## A target change in volume per atom among cadmium-doped crystals that contain oxygen

Search among 17 cadmium-doped crystals that contain oxygen for one with a change in volume per atom of 2.4 %, with a tolerance of 0.2 %. The change in volume per atom of each candidate is calculated in turn, with PET-OMat-S in UPET 0.3.1.

Distances to the site's neighbours for each candidate, from earlier calculations:

```
candidate	crystal structure	defect	mean distance to neighbours (Å)
ZnSiO3	R32	Cd-doped, cell of 40 atoms	2.1342
AlGaO3	R3c	Cd-doped, cell of 40 atoms	2.2700
ScGaCu2O4	P-3m1	Cd-doped, cell of 32 atoms	2.2577
GdBi2IO4	P4/mmm	Cd-doped, cell of 32 atoms	2.4701
AlInO3	R32	Cd-doped, cell of 40 atoms	2.3384
BPO4	I-4	Cd-doped, cell of 30 atoms	2.1135
ScMnAsO	P4/nmm	Cd-doped, cell of 32 atoms	2.4984
NaCrO2	C2/m	Cd-doped, cell of 32 atoms	2.3629
Rb3AuO2	R-3c	Cd-doped, cell of 24 atoms	2.0270
Ba3In2O5F2	I4/mmm	Cd-doped, cell of 24 atoms	2.1942
Al2SiO5	Pnma	Cd-doped, cell of 32 atoms	2.2075
AlGa3O6	R3	Cd-doped, cell of 40 atoms	2.2439
GaBO3	R-3c	Cd-doped, cell of 40 atoms	2.2665
ScInO3	P6_3/mmc	Cd-doped, cell of 30 atoms	2.3675
ZnAl2O4	spinel	Cd-doped, cell of 56 atoms	2.1084
Ba2In2O5	Ima2	Cd-doped, cell of 36 atoms	2.3415
HfSiO4	I4_1/amd	Cd-doped, cell of 36 atoms	2.3370
```

Previous data on cadmium-doped crystals that contain oxygen link a larger distance to the site's neighbours to a smaller change in volume per atom in most cases, and that steers which candidate comes next.

Starting with Cd-doped ScMnAsO, the result is -1.3 %.

Since this falls short, a candidate with a smaller distance to the site's neighbours is chosen: Cd-doped ScInO3 (2.3675 Å), which returns 0.9 %.

A linear estimate from the last two results places the target near a distance to the site's neighbours of 2.2783 Å. The closest remaining candidate is Cd-doped AlGaO3 (2.2700 Å), which gives 2.4 %.

Found it. This crystal meets the tolerance after three runs.